The question is which thickness of a film with (10-10) faces brings the mean nearest-neighbour distance of LuS (NiAs type) to 2.689 Å, within 0.001 Å. Calculations with r2SCAN in the unnamed plane-wave code answer it. The set of possible settings is limited to 9.4, 12.5, 15.7 and 18.8 Å.

At 12.5 Å, the first result is 2.684 Å. The result lies below the target. With one point, the trend is unknown. The next run, at 18.8 Å, gives 2.692 Å. The runs at 12.5 Å and 18.8 Å bracket the target. So 15.7 Å, in between, comes next. It gives 2.689 Å. The result lies within the tolerance. No further runs are needed.